## A search among crystals of space group R-3 for a crystal with a given bulk modulus

The bulk modulus of 9 crystals of space group R-3 is to be calculated with r2SCAN in the unnamed code, one candidate at a time, until one meets 202.67 GPa within 7.00 GPa.

The table below gives the formation energy of each candidate, taken from earlier calculations.

| candidate | formation energy (eV/atom) |
|---|---|
| PdSnH6 | 0.214 |
| CoPtF6 | −1.847 |
| Li2NbSbO6 | −2.304 |
| Li2TaNbO6 | −2.849 |
| LiNbO3 | −2.767 |
| ZnSiO3 | −2.374 |
| CoPtBr6 | −0.519 |
| CoPtH6 | 0.133 |
| CoPtCl6 | −0.714 |

Previous results for crystals of space group R-3 suggest that their bulk modulus mostly falls as the formation energy rises, being lower where the formation energy is higher. This relation guided which candidates were tried.

1. For the first candidate, ZnSiO3, the calculation gives 215.03 GPa.
2. The result is above the target, so CoPtF6, with a higher formation energy of −1.847 eV/atom, is calculated next and gives 42.81 GPa.
3. A straight line through the last two results puts the target at a formation energy of about −2.336 eV/atom. Of the remaining candidates, Li2NbSbO6 comes closest (−2.304 eV/atom), and it gives 156.52 GPa.

After three runs, no untried candidate remains with a formation energy between −2.374 eV/atom and −2.304 eV/atom, which is the interval where the results and the guiding rule place the wanted crystal. Of the crystals computed, ZnSiO3 came closest, with 215.03 GPa.